Candidates from crystals of space group Cmmm with a prescribed bulk modulus

Which of 9 crystals of space group Cmmm has a bulk modulus of 155.91 GPa within 5.00 GPa? To answer this, candidates were calculated one after another using MACE-MPA-0 as implemented in MACE. Earlier calculations provide the volume per atom for every candidate. These values are collected in the following table.

```
candidate    volume per atom (Å³)
MnPbO4                      12.25
FeNi2Sn3                    17.53
Bi4TeSeO4                   19.85
YAl3N4                      10.13
GeSn3O8                     11.81
Fe3CoNi2Sn6                 17.59
Co3Ni2Ru5                   12.43
CuGe3Te4                    25.48
Zr2InCuAu                   19.62
```

Previous results for crystals of space group Cmmm show a general tendency for the bulk modulus to be lower when the volume per atom is larger, and candidates were chosen with this in mind.

For Co3Ni2Ru5, taken first, the result is 260.80 GPa. As the result exceeds the target, we turned to Bi4TeSeO4, whose volume per atom is larger (19.85 Å³). The calculated value is 86.03 GPa. Joining the last two points by a straight line suggests a volume per atom of roughly 16.88 Å³. We therefore calculated FeNi2Sn3 (17.53 Å³), the closest of those left, obtaining 110.05 GPa. After three runs, the search was stopped without a match. On the basis of the results obtained and the rule used to guide the search, the crystal sought should have a volume per atom between 12.43 Å³ and 17.53 Å³, but none of the untried candidates falls within this range. The closest value found was that of FeNi2Sn3, at 110.05 GPa.